We searched for the strain along [0001] under uniaxial stress that brought the transverse strain of Ga5SbAs4 (R3m) to 0.25 %, within 0.05 %, using PBEsol calculations performed with VASP. The grid of settings comprised -2.4, -1.2, +1.2 and +2.4 % only.

The initial setting was +2.4 %, giving -0.43 %. The result was too low. It is known that a crystal that is stretched in one direction usually shrinks across it. The search therefore moved to +1.2 %, and this run gave -0.22 %. The straight line through the previous two runs crossed the target at about -1.5 %. At -1.2 %, the setting nearest to this, the value was 0.24 %. The value was within the tolerance, and the search was complete after three runs.